The task is to pick, from 13 single layers that contain selenium, a crystal whose in-plane Young's modulus is 55.3 N/m, within 2.0 N/m. The in-plane Young's modulus is computed with PBE in SIESTA 5.4.2, one candidate after another. Earlier calculations give the mean nearest-neighbour distance for every candidate, listed below.

| candidate | mean nearest-neighbour distance (Å) |
|---|---|
| SnSeS | 2.68 |
| TiSeS | 2.48 |
| Y2Se3 | 2.82 |
| Sb2TeSe2 | 2.93 |
| TaSe2 | 2.64 |
| WSe2 | 2.59 |
| GaSe | 2.50 |
| HfSeS | 2.60 |
| MoTeSe | 2.64 |
| SnSe2 | 2.78 |
| MoSeS | 2.47 |
| Bi2TeSe2 | 2.99 |
| MoSe2 | 2.57 |

Earlier results for single layers that contain selenium suggest that a larger mean nearest-neighbour distance usually goes with a lower in-plane Young's modulus, and we use that to guide the choice.

I started with SnSeS, whose in-plane Young's modulus comes out as 59.2 N/m. This is too high. Going to a larger mean nearest-neighbour distance leads to SnSe2, at 2.78 Å, which gives 56.8 N/m. That is within tolerance, so this crystal is the answer to the search.